Out of 13 crystals that contain yttrium we seek one whose bulk modulus is 85.6 GPa to within 4.0 GPa, computing the bulk modulus for one candidate at a time with PET-OMAD-S in UPET 0.3.1.

The volume per atom of each candidate is known from earlier calculations and is listed in the table below.

| candidate | structure | volume per atom (Å³) |
|---|---|---|
| YGa5N6 | P-3m1 | 10.23 |
| Y3Sc2AlN6 | P3m1 | 12.22 |
| Y3ScSb4 | Pm-3m | 27.70 |
| YScB4N6 | Cm | 8.09 |
| Y2ScAlN4 | Cmmm | 12.37 |
| YSc2InN4 | R3m | 12.26 |
| Lu3YNi4Sb4 | P-43m | 20.05 |
| YScNi2Bi2 | P-4m2 | 20.69 |
| YRh | CsCl type | 19.30 |
| YSc2N3 | P2_1/m | 12.19 |
| YScInN3 | Cmmm | 12.78 |
| YZn5 | P6/mmm | 16.23 |
| YGa5N6 | P2/m | 10.28 |

A guide for the search comes from earlier results for crystals that contain yttrium. Within this group, a larger volume per atom mostly goes with a lower bulk modulus. The first run is for YSc2InN4 and gives 183.8 GPa. The result lies above the target, which points to a larger volume per atom. The next candidate is YScNi2Bi2, with 20.69 Å³, and it gives 87.5 GPa. This value satisfies the tolerance, and the search among the crystals stops with this one.